Using the unnamed code with PBEsol, we locate the share of In replaced by Ga at which AlIn3O6 (R3) reaches a mean nearest-neighbour distance of 1.96 Å to within 0.01 Å. The available settings are limited to 0, 33.3, 66.7 and 100 %.

At 66.7 %, the first calculation yields 1.94 Å.

This is too low, and a single run does not show which way to go, so we add a run at 100 %. It gives 1.91 Å.

A linear estimate from the last two runs places the target near 45 %. We run the closest available setting, 33.3 %, and obtain 1.96 Å.

The result meets the target of 1.96 Å within the tolerance, so the search stops after three runs.

All runs from the procedure above appear in the following table in the order we carried them out.

```
share replaced (%)  mean nearest-neighbour distance (Å)
66.7                                               1.94
100                                                1.91
33.3                                               1.96
```